# Finding the biaxial strain in the (0001) plane that gives TiAsCl (P3m1) the wanted band gap

We want the biaxial strain in the (0001) plane at which TiAsCl (P3m1) has a band gap of 0.329 eV, within 0.010 eV. The calculations for this are done with LDA in CP2K. The available settings are -1, -0.5, 0, +0.5 and +1 %, and runs can only be done at these values.

The first run, at +1 %, gives 0.587 eV. Here is what we know so far: the first run used the end of the range, and its value is too high. The remaining settings all lie on one side of it. Trying 0 % next, we get 0.475 eV. If we draw a straight line through the last two results, it hits the target at about -1.30 %. We run the nearest available setting, -1 %, and get 0.336 eV. This is close enough to 0.329 eV: -1 % gives 0.336 eV. In total, we made three runs.